## GaSb (zinc blende): the share of Ga replaced by Al needed for a target volume per atom

For GaSb (zinc blende), the share of Ga replaced by Al is sought that brings the volume per atom to 30.137 Å³, within 0.010 Å³, using PET-OMat-S calculations in UPET 0.3.1. Only the settings 0, 25, 50, 75 and 100 % can be computed.

Starting at 25 %, the value is 30.081 Å³. This is too low, and a single run does not show which way to go. A second run at 75 % gives 30.200 Å³. A straight line through the two latest results meets the target near 49 %, so the next run uses 50 % and gives 30.143 Å³. This matches the target within the tolerance. The search ends here, after three runs.